For GdInCuO4 (I4mm), we search for the pressure that gives a volume per atom of 11.72 Å³, with a tolerance of 0.02 Å³. The calculations use PBEsol in VASP. The available settings are 0, 2, 4 and 6 GPa. Nothing in between can be computed.

We start at 0 GPa and get 12.02 Å³. It helps to remember that pressure lowers the volume per atom. Our value is too high, so 2 GPa is the next setting on the right side, and it gives 11.87 Å³. Fitting a straight line to the last two points gives about 4.0 GPa. The closest setting we can use is 4 GPa, with a result of 11.73 Å³. That falls within the tolerance, so the search is finished.